**Strain along [100] under uniaxial stress needed for a given minimum direct gap in Al5In2Sb4AsP2 (Cm)**

Runs with PBEsol in the unnamed code are used to find the strain along [100] under uniaxial stress at which Al5In2Sb4AsP2 (Cm) reaches a minimum direct gap of 0.539 eV. A deviation of up to 0.004 eV is accepted. Runs are possible only at -1, -0.5, 0, +0.5 and +1 %.

At 0 %, the first run yields 0.558 eV.

Too high so far. To find the direction, we try -0.5 %. The result is 0.578 eV.

By a linear estimate, the target lies at about +0.48 %. The next run is at +0.5 %, the nearest available setting. It yields 0.537 eV.

The result lies within the tolerance. No further runs are needed.